Which of 9 crystals of two elements comes to a density of 9.3 g/cm³, within 0.3 g/cm³, is found by calculating the candidates one after another with PET-OMAD-S in UPET. Each candidate comes with a known mean atomic mass, as listed here.

| candidate | structure | mean atomic mass (u) |
|---|---|---|
| Al3Ag | C2/m | 47.20 |
| BaSi2 | P4_132 | 64.50 |
| InPd3 | I4/mmm | 108.52 |
| LaH3 | Fm-3m | 35.48 |
| TlHg | CsCl type | 202.49 |
| WAs2 | I4/mmm | 111.23 |
| ScGa3 | Cu3Au type | 63.53 |
| CuIr | P4/nmm | 127.88 |
| PbF2 | P4_12_12 | 81.73 |

In earlier results for crystals of two elements, the mean atomic mass and the density have mostly risen together, so that a higher mean atomic mass meant a higher density. The search follows this trend.

For InPd3, tried first, the density is 11.5 g/cm³. Too high, so we move to a lower mean atomic mass. The choice is BaSi2, whose mean atomic mass is 64.50 u, and its result is 4.3 g/cm³. Joining the last two results with a straight line points to a mean atomic mass near 95.07 u. The closest remaining candidate is PbF2, at 81.73 u, which yields 7.6 g/cm³. So the search ends without finding the crystal it was looking for. Taken together, the earlier results and the search rule narrow the mean atomic mass down to between 81.73 u and 108.52 u, a window that none of the remaining candidates enters. The nearest approach to the target of 9.3 g/cm³ was made by PbF2, with 7.6 g/cm³.